The biaxial strain in the (001) plane required for a chosen band gap in CaCO3 (Pnma)

The problem is to find the biaxial strain in the (001) plane at which the band gap of CaCO3 (Pnma) reaches 4.71 eV, within 0.01 eV. Calculations with PBEsol in Quantum ESPRESSO are used to answer it. Calculations are available only at the following settings: -1.6, -0.8, 0, +0.8 and +1.6 %.

The first run, at 0 %, gives 4.75 eV. This value is too high. One run alone cannot show which way to go, so we next calculate at -1.6 %, with the result 4.67 eV. A straight line through the last two runs reaches the target at about -0.80 %. The nearest available setting is -0.8 %, which gives 4.71 eV. This value is close enough to 4.71 eV, and the search is complete after three runs.